Objective: an electron affinity of 4.22 eV ± 0.01 eV for Bi2Te3 (single layer), reached by adjusting the strain along a shortest lattice vector under uniaxial stress. Method: HSE06@PBE, run in GPAW. The geometries were taken from a previous relaxation with PBEsol. Runs can only be made at the following settings: 0, +1, +2 and +3 %.

The initial calculation is made at 0 % and returns 4.15 eV. Setting +1 % was chosen next. The first run, at the end of the available range, had given a value below the target, which leaves only settings on one side. The run with +1 % gives 4.22 eV. The search ends here, since the result is close enough to the target. Total: two runs.